## Which of the crystals of space group Ima2 reaches the wanted minimum direct gap

The aim here is to find which of 8 crystals of space group Ima2 has a minimum direct gap of 0.40 eV within 0.07 eV, calculating the minimum direct gap with PBE in GPAW for one candidate at a time. For every candidate, the table below gives the mean atomic mass, which was known beforehand.

| candidate | mean atomic mass (u) |
|---|---|
| KNaGeAs2 | 56.9 |
| RbNaGeAs2 | 66.2 |
| SiO2 | 20.0 |
| GeSnN2 | 54.8 |
| Ba2ZnBiAs | 124.8 |
| K2Zn3P2I2 | 65.6 |
| Ba2In2O5 | 64.9 |
| CsNaGeAs2 | 75.7 |

Earlier results for crystals of space group Ima2 show that those with a higher mean atomic mass mostly have a smaller minimum direct gap, and this guided the choice of candidates.

The search begins with K2Zn3P2I2, which gives a minimum direct gap of 2.42 eV.

Being too high, the result leads to CsNaGeAs2, a candidate with a higher mean atomic mass of 75.7 u. Its calculation gives 0.87 eV.

The value is too high, which points to a crystal with a higher mean atomic mass, and Ba2ZnBiAs, whose mean atomic mass is 124.8 u, yields 0.38 eV.

That matches 0.40 eV within the tolerance, so this crystal is the one being looked for.